The target is a mean nearest-neighbour distance of 1.965 Å for Ti3SnO8 (C2/m), with a tolerance of 0.001 Å. Runs with rigid-ion Morse in LAMMPS 22 Jul 2025 are made at different values of the biaxial strain in the (001) plane until it is met. Runs can be carried out at -1.2, 0, +1.2 and +2.4 %, and at no other setting.

The search begins at 0 %, which yields 1.960 Å.

Because stretching a crystal usually moves its atoms apart, the search can respond to a value that is too low in a definite way. It continues with +1.2 %. That run gives 1.963 Å.

Fitting a straight line through the last two runs suggests about +2.0 %. At +2.4 %, the nearest available setting, the value is 1.965 Å.

The target of 1.965 Å is thus met within the tolerance. The search ends after three runs.